The volume per atom of HfSe2 (CdI2 type) as a function of strain along [1-100] under uniaxial stress

In this example, runs with r2SCAN+D3(BJ) in VASP are made at different settings of strain along [1-100] under uniaxial stress until the volume per atom of HfSe2 (CdI2 type) lies within 0.04 Å³ of 25.76 Å³. Runs can be carried out at 0, +1.5, +3 and +4.5 %, and at no other setting.

A first calculation at +3 % gives 25.55 Å³. The value so far is too low. Since stretching a crystal usually gives it more volume, the next setting is +4.5 %, which gives 25.78 Å³. This is within the tolerance, so the search ends.